**Tuning the mean nearest-neighbour distance of LaV2AgO6 (P4/mmm) by pressure**

At what pressure does LaV2AgO6 (P4/mmm) have a mean nearest-neighbour distance of 2.0581 Å, to within 0.0010 Å? I find out with calculations in UPET 0.3.1, using PET-OMat-S. Only the settings 0, 2, 4 and 8 GPa are open to calculation.

The run at 0 GPa comes first and gives 2.0865 Å. I next try 2 GPa, because the current value is too high and pressure usually brings the atoms closer together. The run gives 2.0789 Å. A straight line through the last two runs reaches the target at about 7.5 GPa. The nearest setting available is 8 GPa, which gives 2.0581 Å. This meets the target of 2.0581 Å within the tolerance, so no further run is needed.